Setting the band gap of K2Se (antifluorite) through the thickness of a film with (111) faces

For K2Se (antifluorite), I look for the thickness of a film with (111) faces at which the band gap comes to 2.147 eV, within 0.010 eV, using PBE+D3 in VASP. Before these calculations, LDA serves to relax the crystal structures. I can run the calculations at 4.3, 8.6, 12.9 and 17.2 Å and at no other settings.

The first run, at 8.6 Å, gives 2.103 eV. The value lies below the target. To find the direction, I add a run at 17.2 Å, which gives 2.167 eV. The target sits between what 8.6 Å and 17.2 Å give. I run 12.9 Å, between them, which gives 2.143 eV. That is within the tolerance, and the search stops here.